The question is which of 9 crystals of three elements reaches a volume per atom of 24.9 Å³, within 0.5 Å³. Candidates are calculated one after another using PBE+D3(BJ) in VASP 6.6.1. The table gives the mean atomic mass of each candidate, known in advance.

| candidate | structure | mean atomic mass (u) |
|---|---|---|
| TaAsCl | P-3m1 | 97 |
| W3SnSe8 | Pmm2 | 108 |
| NbWTe4 | Pmn2_1 | 131 |
| AlInO2 | P4/mmm | 43 |
| ZrTiBr2 | P3m1 | 75 |
| Mg2ZnO3 | I4/mmm | 27 |
| Sr3PbO | Pm-3m | 97 |
| Ga4Te3S3 | Cm | 76 |
| ZrMoTe4 | Pmn2_1 | 116 |

In crystals of three elements, mean atomic mass is a useful guide, since earlier results mostly pair a higher mean atomic mass with a larger volume per atom. The search begins with W3SnSe8, whose volume per atom is 21.4 Å³. To raise the result, the next crystal has a higher mean atomic mass: NbWTe4, at 131 u. Its calculation gives 24.8 Å³. Close enough to 24.9 Å³, so this crystal is the one looked for.